### Crystals of three elements screened for a target minimum direct gap

We search 8 crystals of three elements for one whose minimum direct gap equals 2.019 eV within 0.200 eV. Each candidate requires a calculation with r2SCAN, carried out in the unnamed code.

Each candidate's mean atomic mass is available beforehand and is shown in the table.

```
candidate         mean atomic mass (u)
HfSiO4 (P2_1)                    45.10
VCu3O4 (I-42m)                   38.20
MgP2O6 (C2/m)                    20.25
ScInN2 (Pmn2_1)                  46.95
Ca3SnSe4 (Pmmm)                  69.35
MgCd4O5 (Cm)                     55.39
MgZrF6 (R-3)                     28.69
AlGa4Sb5 (I-4m2)                 91.47
```

Since earlier results for crystals of three elements show that a higher mean atomic mass mostly comes with a smaller minimum direct gap, the candidates are chosen with this in mind.

Starting with Ca3SnSe4, the minimum direct gap is found to be 1.637 eV. This is too low, so a crystal with a lower mean atomic mass is chosen next: MgCd4O5, with a mean atomic mass of 55.39 u. It gives 0.549 eV. The result for MgCd4O5 moved away from the target, against the rule of thumb, so the mean atomic mass is not all that counts. The search continues. Since the value lies below the target, HfSiO4 follows, with its lower mean atomic mass of 45.10 u. It yields 5.284 eV. A linear estimate from the last two results suggests a mean atomic mass of about 52.20 u. The closest remaining candidate is ScInN2, at 46.95 u, which yields 1.932 eV. This crystal is therefore the one that was sought, and the search ends here.